### Selection by mean nearest-neighbour distance among crystals that contain nitrogen

Which of 12 crystals that contain nitrogen has a mean nearest-neighbour distance of 2.327 Å, within 0.020 Å? To answer this, the mean nearest-neighbour distance is computed for each candidate in turn, with AM05 in SIESTA.

For each candidate, the mean atomic mass is known in advance. The values are:

```
candidate          mean atomic mass (u)
Al2GaBN4 (I-42m)                  23.82
MgSiN2 (R-3m)                     20.10
AlN (P6_3/mmc)                    20.49
Y2Sc2InN5 (R3m)                   45.26
YGaN2 (P-4m2)                     46.66
ScAlN2 (P3m1)                     24.99
AlBN2 (P3m1)                      16.45
YAlN2 (P3m1)                      35.98
AlN (zinc blende)                 20.49
Y2Sc3N5 (R-3m)                    38.27
ZrMoN2 (P3m1)                     53.80
YSc2InN4 (I4/mmm)                 43.71
```

In selecting candidates, use was made of the observation that crystals that contain nitrogen with a higher mean atomic mass mostly have a larger mean nearest-neighbour distance, according to earlier results.

Starting with YSc2InN4, the calculated value is 2.306 Å. The value falls short of the target. The next candidate therefore has a higher mean atomic mass: Y2Sc2InN5, at 45.26 u, which gives 2.318 Å. As the result lies within the tolerance, the search ended with this crystal.